I go through 14 crystals of space group R32 one by one, calculating the minimum direct gap with LDA in CP2K 2026.2, until one is within 0.10 eV of 1.23 eV. I did not relax the structures with the method used for these numbers. They were relaxed with PBE first. For all candidates the mean atomic mass is known beforehand, as listed here:

```
candidate   mean atomic mass (u)
YAlO3                       32.8
AlBiO3                      56.8
Ga3InB4O12                  28.0
AlInO3                      38.0
YAl2InO6                    35.4
ScAl5N6                     22.0
ZnSnO3                      46.4
ScGaO3                      32.5
LaScAl2O6                   33.4
ScAlO3                      24.0
LaCr2BO6                    35.0
LaIn3B4O12                  35.9
ScInO3                      41.6
Al5InN6                     27.8
```

My choice follows earlier results for crystals of space group R32, in which a higher mean atomic mass mostly came with a smaller minimum direct gap.

For LaIn3B4O12, the first candidate, the minimum direct gap is 3.26 eV. That is above the target. I move to a higher mean atomic mass and take AlBiO3 (56.8 u), which gives 1.22 eV. That is the one. I stop here.